Among 11 crystals of space group C2/m, we want one whose band gap comes to 0.72 eV, within 0.10 eV. Calculations run one candidate at a time with LDA in the unnamed code. The mean atomic mass of each candidate is known beforehand and is shown below.

| candidate | mean atomic mass (u) |
|---|---|
| Hf2N2O | 80.2 |
| PbS | 119.6 |
| Si3Sn | 50.7 |
| CaC2 | 21.4 |
| Ba3Zn2As4 | 93.6 |
| Ni3Se4 | 70.3 |
| NbCl5 | 45.0 |
| TiO2 | 26.6 |
| AlCl3 | 33.3 |
| Ga2O3 | 37.5 |
| I | 126.9 |

Earlier results for crystals of space group C2/m show that those with a higher mean atomic mass mostly have a smaller band gap, which helps choose where to look next. To start, we calculate AlCl3 and get 4.91 eV. The value lies above the target, and I, whose mean atomic mass of 126.9 u is higher, is tried next. The result is 0.00 eV. The linear estimate from the last two results is a mean atomic mass of about 113.2 u. We take PbS, at 119.6 u the nearest one left, and get 1.51 eV. The search stops here without a match. Going by the results so far and the rule that guided the search, the crystal we are after should have a mean atomic mass between 119.6 u and 126.9 u, but none of the candidates not yet tried falls in that range. The closest result came from I, at 0.00 eV. This took three runs in total.